Among 10 crystals that contain magnesium, we seek a crystal whose volume per atom equals 9.0 Å³ to within 0.7 Å³. Candidates are calculated one after the other with PBE, using the unnamed plane-wave code.

The table below gives the known mean atomic mass of every candidate.

| candidate | mean atomic mass (u) |
|---|---|
| Mg2ZnS3 (I-4m2) | 35 |
| BaMgAsF (P4/nmm) | 64 |
| Mg2Se (F-43m) | 43 |
| Mg2SO (R-3m) | 24 |
| MgBe2Te2O (P6/mmm) | 52 |
| Mg3PbO (Pm-3m) | 59 |
| MgGa2S5 (P6/mmm) | 41 |
| BaMg2B2 (Fmmm) | 42 |
| Na3MgBiO4 (Amm2) | 41 |
| MgZrH5 (P4/mmm) | 17 |

Earlier results for crystals that contain magnesium show that those with a higher mean atomic mass mostly have a larger volume per atom. This guides the choice of the next candidate.

The search begins with Na3MgBiO4. Its volume per atom is 14.3 Å³. Too high a result calls for a lower mean atomic mass. The candidate Mg2SO, at 24 u, gives 13.6 Å³. This is too high, so a crystal with a lower mean atomic mass is taken next: MgZrH5, with a mean atomic mass of 17 u. It gives 7.8 Å³. The three runs made did not yield the wanted crystal. Its mean atomic mass is expected to lie between 17 u and 24 u, an estimate based on the results so far and on the rule that directed the search. Every untried candidate lies outside this interval. The closest value obtained was 7.8 Å³, for MgZrH5.